# Search over biaxial strain in the (10-10) plane for a chosen volume per atom of ScInN2 (R-3m)

For ScInN2 (R-3m), the biaxial strain in the (10-10) plane is varied until the volume per atom reaches 11.459 Å³ within 0.040 Å³. All runs use PBEsol in VASP. Calculations can be performed at -2.4, -1.2, 0, +1.2 and +2.4 % only.

Starting at -1.2 %, the run returns 11.681 Å³. The result is too high, and because stretching a crystal usually gives it more volume, the search moves to -2.4 %. This run gives 11.484 Å³. The target of 11.459 Å³ is met within the tolerance after two runs.